Matching a wanted band gap with one of the crystals of space group R-3m

Which of 10 crystals of space group R-3m has a band gap of 1.3 eV, within 0.1 eV? We calculate the band gap for one candidate at a time, with rSCAN in VASP. We start from the formation energy values of the candidates, which come from earlier calculations:

```
candidate  formation energy (eV/atom)
HgPbTe2                       -0.2364
Pb2SeS                        -0.6855
TlSbTe2                       -0.2497
IrMo                          -0.1217
MgZnO2                        -2.3149
ZrHfO4                        -3.8154
RbBiTe2                       -0.7089
Ba2NCl                        -1.5906
Ge3Sn3N8                       0.0370
Si3Ge3N8                      -0.6512
```

In earlier results for crystals of space group R-3m, the band gap mostly falls as the formation energy rises, so a higher formation energy points to a smaller band gap. This guides our choice.

1. First comes Ge3Sn3N8: 0.9 eV.
2. That is too low, so the next crystal should have a lower formation energy: TlSbTe2, with -0.2497 eV/atom. It gives 0.3 eV.
3. This is a step in the wrong direction: TlSbTe2 breaks the rule of thumb. More than formation energy matters here, and we keep looking. Since the value is too low, the next candidate has a lower formation energy: RbBiTe2 with -0.7089 eV/atom, giving 1.3 eV.

That matches 1.3 eV closely enough, and we have found our crystal.